At which strain along [0001] under uniaxial stress does the volume per atom of LiFe6SiGe3 (R3m) reach 12.55 Å³, within 0.01 Å³? Calculations with PBE in GPAW answer this. Calculations are available only at the following settings: -3.6, -2.4, -1.2 and 0 %.

At 0 %, the first calculation gives 12.65 Å³. The value so far is too high. Since stretching a crystal usually gives it more volume, the next setting should lie on the side this indicates, so we try -2.4 %. It gives 12.47 Å³. From a straight line through the two most recent results, the target lies at about -1.3 %. So the next run is at -1.2 %, the nearest available setting. It gives 12.55 Å³. The search therefore ends after three runs, since the result is within the tolerance.

All the runs discussed so far appear in the table below, listed in the order they were done.

```
strain (%),volume per atom (Å³)
0,12.65
-2.4,12.47
-1.2,12.55
```